Calculations with PBEsol, run in VASP 6.6.1, were used to find the biaxial strain in the (110) plane that brings the mean nearest-neighbour distance of Cd3Hg2Se5 (I-4m2) to 2.6380 Å, allowing a deviation of 0.0008 Å. Calculations for this entry are available only at -3.6, -2.4, -1.2 and 0 %.

The opening run is made at 0 % and comes out at 2.6432 Å.

Given that stretching a crystal usually moves its atoms apart, a result that is too high calls for a move toward -2.4 %. The run there gives 2.6326 Å.

By a linear estimate from the last two runs, the target should lie near -1.2 %. Using the closest available setting, -1.2 %, gives 2.6379 Å.

The value is close enough to the target of 2.6380 Å, which ends the search after three runs.